Search over pressure for a target lattice parameter b in H9C14I (Pnma)

To find the pressure at which the lattice parameter b of H9C14I (Pnma) comes to 9.4211 Å within 0.0800 Å, we ran r2SCAN+D3(BJ) calculations in the unnamed plane-wave code. Only the settings 0, 1.5, 3 and 6 GPa were available for the runs.

Starting at 0 GPa, we obtained 9.5757 Å. Because pressure usually shortens the lattice parameters and the last result was too high, the next setting followed directly: 3 GPa. Its run gave 8.9549 Å.

Since the target fell between the values at 0 GPa and 3 GPa, we tried 1.5 GPa, which lies between them, and got 9.1731 Å. Results for 0 GPa and 1.5 GPa, two neighbouring settings, enclosed the target of 9.4211 Å. Both lay outside the tolerance, so the search stopped without a match. Of the two, 0 GPa was closer with 9.5757 Å, and a linear estimate put the target at about 0.6 GPa.